## The thickness of a film with (100) faces at which MoP2 (C2/m) reaches the density of states near the Fermi level I was after

For MoP2 (C2/m), I searched for the thickness of a film with (100) faces that sets its density of states near the Fermi level to 0.652 states/eV per atom, within 0.020 states/eV per atom, using PBE in VASP 6.6.1. Before these calculations, I had relaxed the crystal structures with PBEsol. Only the following settings could be computed: 3.7, 7.4, 11.1 and 14.7 Å.

At 7.4 Å, the result is 0.452 states/eV per atom.

The value is below the target. With only one point I cannot yet tell the direction, so my second run is at 11.1 Å, giving 0.378 states/eV per atom.

Wrong direction. On the other side, at 3.7 Å, the result is 0.641 states/eV per atom.

That is close enough to the target of 0.652 states/eV per atom, so the search ends after three runs.